### A wanted density for TaAlCoRu (P4mm) by adjusting the biaxial strain in the (001) plane

The question is which biaxial strain in the (001) plane gives TaAlCoRu (P4mm) a density of 11.108 g/cm³, with a tolerance of 0.020 g/cm³. PBEsol calculations in VASP settle it. Runs are restricted to -0.75, 0, +0.75 and +1.5 %, and the search is confined to these settings.

At 0 %, the first calculation gives 11.211 g/cm³. It is known that stretching a crystal usually lowers its density. Because the current value is too high, the next run used +0.75 % and obtained 11.101 g/cm³. Since the result is within the tolerance, the search ends. An exact 11.108 g/cm³ would lie at roughly +0.702 %, interpolating between the runs.